On the pressure required for a given change in volume per atom of Si2SnC (Pmm2)

This section seeks the pressure that brings the change in volume per atom of Si2SnC (Pmm2) to −4.970 % within 0.300 %, using a series of PET-OMAD-S calculations in UPET. The set of settings at which calculations were possible is limited to 3, 6, 9 and 12 GPa.

At 3 GPa, the initial run yields −2.749 %. A value that is too high at an extreme setting leaves only one direction open. Accordingly, 6 GPa was examined next, and it gave −5.108 %. This lies within the tolerance around the target of −4.970 %, and the search ends after two runs. Interpolating between the calculated points, a value of exactly −4.970 % would correspond to roughly 5.82 GPa.